**Target band gap for La2Te2S (R-3m): a search over biaxial strain in the (0001) plane**

At which biaxial strain in the (0001) plane does the band gap of La2Te2S (R-3m) reach 2.80 eV, within 0.03 eV? I answer this with PBE0-1/3 calculations in VASP. I used structures that had already been relaxed with HSE06+D3. The settings I can compute are limited to -3, -1.5, 0, +1.5 and +3 %.

My first run is at +3 %. It gives 2.99 eV.

My first run used the setting at one end of the range, and its result came out too high. That leaves only settings on one side, so I ran 0 % next, which gives 2.81 eV. The value is close enough to 2.80 eV, so I end the search after two runs.